The biaxial strain in the (110) plane at which the strain normal to the plane of ZnAl2Se4 (I-42m) reaches -0.463 %, within 0.060 %, is determined from calculations with HSE06 in the unnamed plane-wave code. Runs are possible at -2, -1, +1 and +2 % only, and no other settings were considered.

The first calculation, at +2 %, gives -0.641 %.

The last value was found to be too low. This points to the side of +1 %, because a crystal that is stretched in a plane usually gets thinner across it, and a value of -0.338 % was obtained with that setting. The search was ended without a match. Although -0.463 % lies between the results of +1 % and +2 %, adjacent in the set of available settings, both deviate by more than the tolerance. The nearest value, -0.338 %, was obtained with +1 %, and interpolation places the target at about +1.4 %.